# Finding the pressure that gives Zr4HfO10 (R-3m) a chosen minimum direct gap

Our goal: tune the pressure until the minimum direct gap of Zr4HfO10 (R-3m) comes to 3.96 eV, to within 0.01 eV. Each run is a rev-vdW-DF2 calculation done in CP2K. One thing to keep in mind is that the structures were relaxed with PBEsol before these calculations were done. The settings we can run are 0, 4, 8 and 12 GPa, and those are the only ones available to us.

First we try 0 GPa. The result is 3.86 eV.

Starting at the edge of the available settings gave a value below what we want. Nothing lies past that edge, so the search can only continue inward, with 8 GPa. That run gives 3.96 eV.

That falls within the tolerance, so we are done.